# The strain along [0001] under uniaxial stress at which RbCa4AsO3 (P-6m2) reaches a target transverse strain

The aim here is to find the strain along [0001] under uniaxial stress that gives RbCa4AsO3 (P-6m2) a transverse strain of −0.16 % within 0.02 %. All calculations were done with PET-OMat-S in UPET 0.3.1. Only -1.6, -0.8, +0.8 and +1.6 % can be used as settings.

Starting at −0.8 %, I obtain 0.09 %. At this point the result was too high. It is known that a crystal that is stretched in one direction usually shrinks across it, so the next run used +0.8 % and gave −0.07 %. Drawing a straight line through the two most recent results puts the target at roughly +1.70 %. The nearest setting I can use is +1.6 %. It gives −0.17 %. This is within the tolerance of the target, so I stopped the search here.